## The pressure at which CsW3O9 (P6/mmm) reaches a desired lattice parameter a

To find where the lattice parameter a of CsW3O9 (P6/mmm) comes to 7.3679 Å, within 0.0070 Å, we vary the pressure and calculate each setting with PBEsol in VASP. Only the settings 0, 2.5, 5, 7.5 and 10 GPa are available for calculation.

At 0 GPa, the calculation returns 7.4235 Å.
The current value is too high. It is known that pressure usually shortens the lattice parameters, so the search shifts to 2.5 GPa and finds 7.3882 Å.
Fitting a straight line to the last two runs, we expect the target at about 3.9 GPa. The run at 5 GPa, the nearest setting, returns 7.3544 Å.
No setting meets the target. The neighbours 2.5 GPa and 5 GPa bracket 7.3679 Å, but both miss it by more than the tolerance allows. Of the two, 5 GPa comes closest with 7.3544 Å, and a straight line between them crosses the target near 4.0 GPa.